### Finding the biaxial strain in the (001) plane that gives ZrCrN2 (P4/mmm) a chosen Fermi velocity

For ZrCrN2 (P4/mmm), which biaxial strain in the (001) plane gives a Fermi velocity of 5.711 ×10⁵ m/s, within 0.020 ×10⁵ m/s? We answer this with calculations in GPAW 26.7.0, using PBEsol. Calculations can be run only at the following settings: 0, +0.75, +1.5 and +2.25 %.

A first calculation at 0 % yields 5.841 ×10⁵ m/s. With the first setting already at the limit of the range and its result too high, every remaining candidate lies on one side. Next in line is +1.5 %, with a result of 5.548 ×10⁵ m/s. A straight line through the last two runs reaches the target at about +0.67 %. The nearest available setting is +0.75 %, which gives 5.702 ×10⁵ m/s. That is close enough to the target to count, and the search ends here.